For AgPtRu2 (P3m1), we search for the pressure that brings the density to 14.37 g/cm³, allowing a deviation of 0.03 g/cm³. All runs use r2SCAN in VASP. Only the following settings are available for runs: 0, 4, 8 and 12 GPa.

A first calculation at 0 GPa yields 14.11 g/cm³. Our current result is too low. We know that pressure raises the density, and this tells us to move to 4 GPa. There the value is 14.35 g/cm³. We have reached the target of 14.37 g/cm³ within the tolerance, which ends the search.